Among 13 crystals that contain strontium, one with a Young's modulus of 43.2 GPa ± 10.0 GPa is to be found. PBEsol calculations in VASP are made for one candidate at a time.

For reference, formation energy is listed below for all candidates, taken from calculations made earlier.

| candidate | structure | formation energy (eV/atom) |
|---|---|---|
| SrTiGaIr | F-43m | −0.1379 |
| SrCaTi2O6 | Fm-3m | −3.2480 |
| Sr2BiSbO6 | C2/m | −2.1554 |
| SrMg2AsP | P3m1 | −0.9646 |
| SrMnSO6 | P312 | −1.8797 |
| Sr3SiS | Imma | −0.9760 |
| Sr2MnO3 | Immm | −2.4515 |
| Sr2TiO4 | I4/mmm | −3.1838 |
| Sr6HfO8 | Fm-3m | −3.0367 |
| CsSrBrCl2 | P4mm | −2.2657 |
| SrCa2N2 | P-3m1 | −0.7717 |
| SrMnO3 | cubic perovskite | −2.3539 |
| SrWS4 | I4_1/a | −0.9513 |

Previous calculations on crystals that contain strontium mostly show a lower Young's modulus for those with a higher formation energy. The search was guided accordingly. A first calculation for Sr2BiSbO6 yields 125.5 GPa. With the result above the target, Sr3SiS is calculated next, as its formation energy of −0.9760 eV/atom is higher. This yields 37.5 GPa. With this, the sought crystal is found, and no further candidates were calculated.